We are given 10 crystals that contain zinc and need one with a transverse speed of sound of 2.13 km/s, to within 0.07 km/s. Candidates are calculated one by one using LDA in VASP.

From earlier calculations we already have the volume per atom for every candidate:

| candidate | structure | volume per atom (Å³) |
|---|---|---|
| Zn3CdTe4 | P-43m | 28.5 |
| Zn2C | antifluorite | 10.9 |
| LiZnP | half-Heusler | 14.7 |
| ZnCdSb3I | Cc | 29.5 |
| ZnBe3Se4 | P-43m | 17.8 |
| Zn2Si | antifluorite | 15.9 |
| Zn4TeO7 | F-43m | 12.8 |
| Sc2ZnSe2S2 | Cmm2 | 24.4 |
| VZn3 | Cu3Au type | 12.9 |
| ZnS | zinc blende | 18.7 |

Here we rely on earlier results for crystals that contain zinc, in which a larger volume per atom mostly goes together with a lower transverse speed of sound. Starting with VZn3, the calculation gives a transverse speed of sound of 3.18 km/s. To bring the result down, the search picks a crystal with a larger volume per atom: Sc2ZnSe2S2 (24.4 Å³). It gives 1.61 km/s. From a linear estimate, the target corresponds to a volume per atom near 20.6 Å³. The closest remaining crystal is ZnS, at 18.7 Å³, and its result is 2.94 km/s. In this exercise the search finds no crystal. The results so far, read with the guiding rule, narrow the volume per atom of the wanted crystal to the range from 18.7 Å³ to 24.4 Å³. No untried candidate has a value in that range. The best result, 1.61 km/s, belongs to Sc2ZnSe2S2.